The thickness of a hydrogen-capped film with (001) faces at which the band gap of Si (diamond) reaches 1.313 eV, within 0.060 eV, is determined from optB86b-vdW calculations performed with VASP 6.6.1. Structural relaxation was performed separately, using PBE, before the properties were computed. No settings other than 5.5, 9.6, 13.7 and 17.8 Å were available for the calculations.

The search is started at 5.5 Å, where 2.043 eV is obtained. The value from the first run at an extreme setting was found to be too high, which left settings on one side only. 9.6 Å was taken next and gave 1.344 eV. The result falls within the tolerance, and the search was terminated at this point.